Calculations with PBE in Quantum ESPRESSO serve to establish the strain along [001] under uniaxial stress at which Li2HfWO6 (C2) attains a band gap of 3.43 eV, within 0.01 eV. The available runs are restricted to the settings -1.6, -0.8, 0, +0.8 and +1.6 %.

The initial run is made at 0 % and gives 3.48 eV. The value is too high, but one run alone does not indicate the direction of change, so a second run follows at -0.8 %, giving 3.47 eV. The direction of the last step was correct, but the target was not reached. Continuing to -1.6 % gives 3.43 eV. The result agrees with the target of 3.43 eV within the tolerance, so no further run is needed.